Calculations with r2SCAN in VASP 6.6.1 are used to determine the thickness of a hydrogen-capped film with (110) faces at which the minimum direct gap of SiGe (zinc blende) equals 2.4 eV, within 0.1 eV. Calculations are available only at the following settings: 3.9, 5.9, 7.9 and 9.8 Å.

The search starts at 9.8 Å, with a result of 1.3 eV. The first run used the extreme setting at one end of the available range, and its value was already too low. Only settings on one side of it could therefore raise the value, and the next run used 5.9 Å, which gave 1.8 eV. The last step went in the right direction but not far enough. The next run, further on at 3.9 Å, gives 2.4 eV. The result agrees with the target of 2.4 eV within the tolerance, so no further runs were made.